The task is to pick out, from 11 crystals that contain silicon, a crystal whose elastic constant C12 is 77 GPa within 7 GPa. Each candidate is calculated in turn with PET-OMAD-S, using UPET.

Earlier calculations give the formation energy for every candidate, as follows:

| candidate | structure | formation energy (eV/atom) |
|---|---|---|
| CaSi2 | P6/mmm | -0.3992 |
| Pt6Si2Ge | P-62m | -0.5587 |
| Si7GeSn2 | R3m | 0.1012 |
| Si2Ge2SnC | I-4m2 | 0.3565 |
| MoSiC | I4mm | 0.2933 |
| Si2Ge4SnPb | P3m1 | 0.1685 |
| MoSiN2 | R-3m | -0.4805 |
| Si14GeSn | P-42m | 0.0363 |
| SiGe3Sn2N8 | R-3m | -0.2190 |
| MoSiN2 | P4/mmm | -0.0236 |
| Si2BP | I-42d | -0.1919 |

The choice was guided by earlier results for crystals that contain silicon, where those with a higher formation energy mostly had a lower elastic constant C12.

Starting with MoSiN2 (P4/mmm), the result was 271 GPa. That is too high, so the next candidate has a higher formation energy: Si2Ge2SnC, with 0.3565 eV/atom. It gave 77 GPa. That matches the target of 77 GPa within the tolerance, so this is the crystal I was looking for. It took two runs to find it.